**Tuning the minimum optical phonon frequency of Co2SiGe (P2_1) by strain along [001] under uniaxial stress**

Exercise: at which strain along [001] under uniaxial stress does the minimum optical phonon frequency of Co2SiGe (P2_1) reach 122.0 cm⁻¹, within 0.4 cm⁻¹? We answer this with PBEsol calculations in the unnamed code. Consider only -1.2, 0, +1.2 and +2.4 %, since runs at any other setting are not possible here.

A first calculation at 0 % gives 121.1 cm⁻¹. Too low. To learn which way to move, a second run follows at +2.4 %, giving 113.8 cm⁻¹. The previous change went the wrong way. Going to the other side, at −1.2 %, gives 122.1 cm⁻¹. The result is within the tolerance of the target value, so no further run is needed. The search took three runs. The exact value 122.0 cm⁻¹ corresponds, by interpolation between runs, to about −1.08 %.